**Search over pressure for a wanted density of Al3In2As3P2 (R3m)**

The density of Al3In2As3P2 (R3m) is to reach 4.37 g/cm³ within 0.02 g/cm³. The pressure needed is found by calculations with GFN1-xTB in tblite. Of all settings, only 0, 2, 4 and 8 GPa can be used for runs.

Starting at 0 GPa, the result is 4.23 g/cm³.

The value so far is too low. Since pressure raises the density, the next setting is 4 GPa, which gives 4.47 g/cm³.

A straight line through the last two results points to about 2.3 GPa. The nearest setting, 2 GPa, gives 4.36 g/cm³.

That matches 4.37 g/cm³ within tolerance, and the search stops here, after three runs.